The aim was to find the pressure at which the minimum optical phonon frequency of Co2NiIr (P4/mmm) reached 119.39 cm⁻¹, within 0.80 cm⁻¹. Calculations with MACE-MPA-0 in MACE were used. Runs were possible only at 0, 4, 8, 12 and 16 GPa.

A first calculation at 4 GPa returned 115.24 cm⁻¹. Since the result was too low and the direction was not yet known, a run at 12 GPa was added. It returned 122.87 cm⁻¹.

A straight line through the last two runs reached the target at about 8.4 GPa. The nearest available setting, 8 GPa, gave 119.09 cm⁻¹. The result fell inside the tolerance, so no further runs were made. The search took three runs.